## Films that contain tin: looking for a given surface energy

Our goal is a surface energy of 1.172 J/m², within 0.040 J/m², among 17 films that contain tin. We run PBEsol in VASP on one candidate at a time. Here are the mean nearest-neighbour distances of the candidates, all from earlier calculations.

<table>
<tr><th>candidate</th><th>crystal structure</th><th>film</th><th>mean nearest-neighbour distance (Å)</th></tr>
<tr><td>GeSnO4(010)</td><td>Cmmm</td><td>6.6 Å</td><td>1.9251</td></tr>
<tr><td>SnS(110)</td><td>rock salt</td><td>12.2 Å</td><td>2.6503</td></tr>
<tr><td>CuAuSn2(010)</td><td>Imm2</td><td>5.3 Å</td><td>2.6395</td></tr>
<tr><td>AgAuSn(100)</td><td>I4mm</td><td>3.7 Å</td><td>2.7561</td></tr>
<tr><td>Ni3Sn2Sb2(001)</td><td>C2/m</td><td>10.2 Å</td><td>2.5423</td></tr>
<tr><td>Ag2PdSn(11-20)</td><td>P3m1</td><td>7.7 Å</td><td>2.6758</td></tr>
<tr><td>SnO2(110)</td><td>rutile</td><td>16.8 Å</td><td>2.0417</td></tr>
<tr><td>IrSn4(001)</td><td>Ccce</td><td>6.3 Å</td><td>2.6095</td></tr>
<tr><td>SiGeSn2O8(100)</td><td>Cmm2</td><td>9.6 Å</td><td>1.8545</td></tr>
<tr><td>SnPb3Te2Se2(100)</td><td>C2/m</td><td>21.6 Å</td><td>3.0008</td></tr>
<tr><td>CuAg2Sn(100)</td><td>Pmmn</td><td>4.6 Å</td><td>2.7607</td></tr>
<tr><td>Cs2SnBrCl5(100)</td><td>I4mm</td><td>14.8 Å</td><td>2.7168</td></tr>
<tr><td>AuPdSn8(010)</td><td>C222</td><td>5.8 Å</td><td>2.7540</td></tr>
<tr><td>PbSnS2(010)</td><td>Amm2</td><td>8.2 Å</td><td>2.6171</td></tr>
<tr><td>SnPb4Se5(100)</td><td>I4/mmm</td><td>8.6 Å</td><td>2.8380</td></tr>
<tr><td>SnAs(001)</td><td>rock salt</td><td>17.2 Å</td><td>2.7990</td></tr>
<tr><td>Sn3N4(10-10)</td><td>P6_3/m</td><td>7.6 Å</td><td>2.0137</td></tr>
</table>

Among films that contain tin, a larger mean nearest-neighbour distance mostly goes with a lower surface energy, according to earlier results. That helps us decide which candidate to try. The first candidate is SnPb4Se5(100), and its surface energy comes out as 0.351 J/m². The value is below the target, so we go to a smaller mean nearest-neighbour distance. SnO2(110), with 2.0417 Å, gives 1.185 J/m². With this result, the crystal we were after has been found.